**Which of the crystals of space group Cmm2 that contain oxygen has the minimum direct gap we need**

Out of 10 crystals of space group Cmm2 that contain oxygen, we want the one with a minimum direct gap of 0.577 eV within 0.060 eV. The minimum direct gap comes from PBE calculations in CP2K 2026.2, done candidate by candidate. From earlier calculations we already know the formation energy of every candidate. Here they are:

```
candidate    formation energy (eV/atom)
Zr2TiSiO8                         −2.98
HfSi2GeO8                         −2.44
Hf2SiSnO8                         −2.69
ZrHf2TiO8                         −3.37
Zr2HfSiO8                         −3.12
WMoO6                             −2.07
ZrSi2GeO8                         −2.36
Ti2Sn3O10                         −2.02
Cu2Ag2SO                          −0.19
ZrHf4Pb5O15                       −2.58
```

For crystals of space group Cmm2 that contain oxygen, earlier results show a minimum direct gap that is mostly smaller where the formation energy is higher. We let this guide which candidate to try. For Hf2SiSnO8, the first candidate, the minimum direct gap is 2.653 eV. To bring the value down we choose a higher formation energy: Cu2Ag2SO has −0.19 eV/atom and gives 0.601 eV. That is within the tolerance, so this is the crystal we were looking for.